# TiFeO3 (R-3): finding the biaxial strain in the (0001) plane that gives a chosen in-plane stress

Which biaxial strain in the (0001) plane brings the in-plane stress of TiFeO3 (R-3) to −4.5 GPa, within 0.8 GPa? Calculations with PBE, carried out in VASP, settle this. Only the settings -2.4, -1.2, +1.2 and +2.4 % can be computed.

At −2.4 %, the calculation yields −8.6 GPa. At this stage the value is too low. Because more stretching needs more tensile stress, the search moves to −1.2 %. The result is −4.2 GPa. This meets the target of −4.5 GPa within the tolerance. The search stops after two runs. By interpolation, a value of precisely −4.5 GPa corresponds to about −1.28 %.